In this example we ask which of 12 films that contain silicon has a work function of 4.596 eV, within 0.030 eV. The work function is calculated for one candidate at a time, using PBE in Quantum ESPRESSO.

Earlier calculations have already given the mean nearest-neighbour distance of every candidate. These values are collected in the following table.

```
candidate	crystal structure	film	mean nearest-neighbour distance (Å)
ScZr3Si4(100)	Imm2	9.5 Å	2.5825
TiPtSi2(010)	Pmn2_1	11.3 Å	2.5141
TiTaSi3Ge(100)	C2	6.4 Å	2.5639
Ti2SiGe(010)	C2/m	5.5 Å	2.6395
TiSiGe(001)	C2/c	10.9 Å	2.5669
ZrTiSi4(110)	F222	6.4 Å	2.5068
Ca4AgHgSi2(010)	–	8 Å, Hg at the surface	2.8581
NiPdSi2(010)	Pmc2_1	17.8 Å	2.3493
ZrPtSi(010)	Pnma	5.9 Å	2.5479
Pd2Si(10-10)	P-62m	5.7 Å	2.4072
HfPtSi2(100)	Pmn2_1	4.1 Å	2.5070
Pd2Pt6Si3Ge(100)	–	8 Å, Pd at the surface	2.4343
```

To choose among the candidates, we can draw on earlier results for films that contain silicon. In these, crystals with a larger mean nearest-neighbour distance mostly have a smaller work function.

To begin with, we calculate ScZr3Si4(100) and find a work function of 3.933 eV. The result falls short of the target. Following the rule of thumb, we move to a smaller mean nearest-neighbour distance and calculate Pd2Pt6Si3Ge(100), whose mean nearest-neighbour distance is 2.4343 Å. The result is 4.967 eV. A linear estimate from the last two results suggests a mean nearest-neighbour distance of roughly 2.4875 Å. Among those left, ZrTiSi4(110) is the nearest, at 2.5068 Å. Its result is 3.970 eV. In summary, the search closes without a result. The results so far and the guiding rule point to a mean nearest-neighbour distance between 2.4343 Å and 2.5068 Å, but no untried candidate lies in that range. Across three runs, the closest value was 4.967 eV, obtained for Pd2Pt6Si3Ge(100).